Biaxial strain in the (001) plane needed for a given density in Li4Nb4SO7 (Cm)

The question here is at which biaxial strain in the (001) plane the density of Li4Nb4SO7 (Cm) reaches 5.369 g/cm³, within 0.009 g/cm³. It is answered with r2SCAN calculations in VASP. Calculations for this entry are available only at 0, +0.75, +1.5 and +2.25 %.

A first calculation at 0 % returns 5.433 g/cm³. The value so far is too high, and since stretching a crystal usually lowers its density, the next setting to try is +0.75 %, which gives 5.367 g/cm³.

The result lies within the allowed deviation from the target, so the search ends after two runs. If one interpolates between the runs, the point where the value is exactly 5.369 g/cm³ lies near +0.727 %.